Among 15 crystals of space group R-3, we look for a band gap of 5.422 eV, within 0.100 eV. Calculations with HSE06@PBE in GPAW 26.7.0 test the candidates one after another. The structures were relaxed beforehand with PBEsol, a different method. For every candidate, the mean atomic mass is known in advance:

| candidate | mean atomic mass (u) |
|---|---|
| In6MoO12 | 51.41 |
| LaCd2SbO6 | 58.15 |
| Lu3AlO6 | 64.79 |
| CaSnO3 | 41.36 |
| Al3InO6 | 29.18 |
| SrSnO3 | 50.87 |
| CdPtCl6 | 65.02 |
| MgGeO3 | 28.99 |
| BaSnO3 | 60.81 |
| SnPbB2O6 | 44.35 |
| LiAsO3 | 25.97 |
| MgPdF6 | 30.59 |
| SrCaC2O6 | 24.77 |
| TeSO6 | 31.96 |
| Na2WSnO6 | 44.45 |

We can use a trend here. Earlier results for crystals of space group R-3 show that the band gap is mostly smaller where the mean atomic mass is higher. This points to the next candidate.

For In6MoO12, the first candidate, the calculation gives 3.667 eV. Below target, so the search turns to a lower mean atomic mass. MgPdF6 has 30.59 u and gives 4.194 eV. This falls short. A lower mean atomic mass should help, so LiAsO3 is tried. Its mean atomic mass is 25.97 u, its result 5.478 eV. This is within the tolerance. It is the crystal we were looking for.